The task is to find, among 12 films that contain boron, a crystal with a density of states near the Fermi level of 0.45 states/eV per atom, within 0.02 states/eV per atom. Each candidate is calculated in turn with PBE in Quantum ESPRESSO 7.5.

Earlier work has given us the mean nearest-neighbour distance for all candidates, shown in the following table.

```
candidate     crystal structure                    film  mean nearest-neighbour distance (Å)
YCo2B2(101)              I4/mmm                   6.6 Å                                2.106
TiNbB2(100)              Pmn2_1                   6.2 Å                                2.028
B3AsN2(100)                C2/m                  10.8 Å                                1.595
In2B(001)                  Pnnm                   3.8 Å                                2.212
LaNiBN(001)              P4/nmm                  22.4 Å                                1.908
InBP2(11-20)               P3m1                   5.5 Å                                2.097
TaV2B3(001)                   –  9 Å, Ta at the surface                                2.003
MoB4(110)                  Immm                   5.1 Å                                1.806
ReWB(110)                  Fmmm                   6.1 Å                                2.285
Zr2BC(10-10)               R-3m                   4.8 Å                                2.162
YB12(001)                 Fm-3m                   7.5 Å                                1.754
NiB(001)                   Cmcm                   7.5 Å                                1.934
```

Earlier results give us a hint for films that contain boron. Those whose mean nearest-neighbour distance is larger mostly have a density of states near the Fermi level that is higher, so we pick candidates with that in mind.

1. The search begins with InBP2(11-20), which gives 0.31 states/eV per atom.
2. Too low. We move to In2B(001), whose mean nearest-neighbour distance is larger at 2.212 Å, and get 0.45 states/eV per atom.

With this result within the tolerance, we have found our crystal after two runs in total.